ZrS2 (P2_1/c): setting the mean nearest-neighbour distance by share of S replaced by Se

At which share of S replaced by Se does the mean nearest-neighbour distance of ZrS2 (P2_1/c) reach 2.613 Å, within 0.006 Å? Calculations with PET-MAD-S 1.6 in UPET answer this. Sampling is restricted to 0, 37.5, 62.5, 75 and 100 %, with nothing in between.

With 37.5 % as the starting point, the value is 2.572 Å. One point cannot show which way raises the value, so a second run is made at 62.5 %: 2.610 Å. The target of 2.613 Å is met within the tolerance, and the search is complete after two runs.